For SeC (Pnma), we look for the pressure that gives a band gap of 2.091 eV (within 0.040 eV). Calculations with r2SCAN+D3(BJ) in GPAW 26.7.0 will tell us. The available settings are 0, 0.5, 1 and 1.5 GPa. No values in between can be computed here.

First try: 0 GPa. This gives 2.608 eV.
The first run sat at the edge of the available settings. Its result was too high, so every remaining candidate lies on one side. We try 0.5 GPa and get 2.316 eV.
From a straight line through the last two results, we expect the target near 0.89 GPa. The nearest setting on offer is 1 GPa. There we get 2.095 eV.
The result lies within the tolerance. The search is over after three runs.